### Strain along [0001] under uniaxial stress as a control of the minimum direct gap in B2SbAs (R3m)

We determine the strain along [0001] under uniaxial stress at which the minimum direct gap of B2SbAs (R3m) reaches 1.53 eV, within 0.01 eV, using PBEsol calculations in GPAW 26.7.0. Calculations are available only at -3, -1.5, 0, +1.5 and +3 %.

The first run, at −1.5 %, gives 1.40 eV. A single run leaves the direction open, and the value is below the target. We therefore calculate at +1.5 % as well and obtain 1.53 eV. The target of 1.53 eV is thus met within the tolerance, and the search stops here.